### The band gap of crystals that contain indium: a targeted search

Which of 8 crystals that contain indium has a band gap of 2.0 eV, within 0.1 eV? We answer this by calculating one candidate at a time with B3LYP in the unnamed code. Structural relaxation was done beforehand, with PBE+D3(BJ). Each candidate is listed below with its mean atomic mass, which is known in advance.

```json
[
  {"candidate": "Al2GaIn9Te3Se9", "structure": "P31m", "mean atomic mass (u)": 93.8},
  {"candidate": "AlGa3In4Se6S2", "structure": "P3m1", "mean atomic mass (u)": 77.1},
  {"candidate": "Al2In2Se3S", "structure": "P3m1", "mean atomic mass (u)": 69.1},
  {"candidate": "Ga2In2Se3S", "structure": "P3m1", "mean atomic mass (u)": 79.8},
  {"candidate": "AlGaIn2Se3S", "structure": "P3m1", "mean atomic mass (u)": 74.4},
  {"candidate": "InCuCl4", "structure": "P2/m", "mean atomic mass (u)": 53.4},
  {"candidate": "InAuF4", "structure": "Cmmm", "mean atomic mass (u)": 64.6},
  {"candidate": "Al3GaIn4Se6S2", "structure": "P3m1", "mean atomic mass (u)": 71.7}
]
```

Among crystals that contain indium, a higher mean atomic mass mostly goes with a smaller band gap, as earlier results show. We use this to choose which candidate to calculate.

We start with Al2In2Se3S and obtain a band gap of 2.2 eV. That is too high, so a crystal with a higher mean atomic mass is next: AlGaIn2Se3S, with a mean atomic mass of 74.4 u. It gives 1.9 eV. The search is complete: this is the crystal we were after, found after two runs.